Search over 11 sheets that contain chlorine. Target electron affinity: 3.613 eV within 0.100 eV. Each candidate is a separate HSE06@PBE calculation in GPAW 26.7.0. The input structures had been relaxed with PBE+D3(BJ) first. The band gap of each candidate is known from earlier calculations. The table below lists them.

| candidate | form | band gap (eV) |
|---|---|---|
| GaTeCl | 2 layers | 2.9 |
| YCl3 | single layer | 6.6 |
| Re3Se4Cl | 2 layers | 1.8 |
| Cd3HgBr3Cl5 | single layer | 3.9 |
| AlClO | 3 layers | 7.3 |
| CdGeCl6 | single layer | 3.9 |
| CaMgCl4 | 2 layers | 6.8 |
| Ga2Te2ICl | 2 layers | 2.4 |
| LiGaCl4 | 3 layers | 4.6 |
| MgCdCl4 | single layer | 5.6 |
| Li2ReCl6 | 2 layers | 2.8 |

For sheets that contain chlorine, earlier results link band gap and electron affinity. A larger band gap mostly means a smaller electron affinity. The next candidate is chosen on that basis. The first candidate is Cd3HgBr3Cl5. Its electron affinity comes out as 4.312 eV. The value is too high, so the search moves to a larger band gap. MgCdCl4 has 5.6 eV, and its result is 3.281 eV. A straight line through the last two results puts the target at a band gap of about 5.1 eV. LiGaCl4 comes nearest among those left, at 4.6 eV. It gives 4.172 eV. End of search. The band gap of the wanted crystal should be between 4.6 eV and 5.6 eV. That estimate rests on the results and on the search rule. No untried candidate falls in this range. The closest result came from MgCdCl4: 3.281 eV. Total: three runs.